This section searches 10 crystals that contain molybdenum for a Sommerfeld coefficient of 1.85 mJ/(K²·mol of atoms), within 0.08 mJ/(K²·mol of atoms). Calculations are done individually with w2dynamics 1.1.5 on the bands of Quantum ESPRESSO 7.5, using PBEsol+DMFT. The calculations were performed on structures previously relaxed with PBEsol. The DMFT results are for the paramagnetic state at 600 K. Values of quasiparticle mass enhancement for each candidate, from earlier calculations, are listed below.

| candidate | mass enhancement |
|---|---|
| ZrWMoN3 (Imm2) | 1.086 |
| CaMoO3 (I4/mcm) | 1.630 |
| ZrVMoN3 (Imm2) | 1.169 |
| Ga6Mo (Fm-3m) | 1.089 |
| Ni3Ag4Mo (R3m) | 2.309 |
| Ta3MoN2 (P3m1) | 1.058 |
| Ga12Mo (Im-3) | 1.025 |
| SrMoO3 (I4/mcm) | 1.461 |
| AgPtMo6 (Pm-3) | 1.115 |
| PtIrMo6 (Pm-3) | 1.123 |

Among crystals that contain molybdenum, a larger quasiparticle mass enhancement has mostly been found together with a larger Sommerfeld coefficient in earlier results. This trend is used to select candidates. For SrMoO3, the first candidate, the calculated Sommerfeld coefficient is 1.23 mJ/(K²·mol of atoms). The result falls short of the target. The next candidate has a larger quasiparticle mass enhancement: CaMoO3 (1.630), which gives 1.87 mJ/(K²·mol of atoms). The target is reached with CaMoO3 (1.87 mJ/(K²·mol of atoms)), after two runs.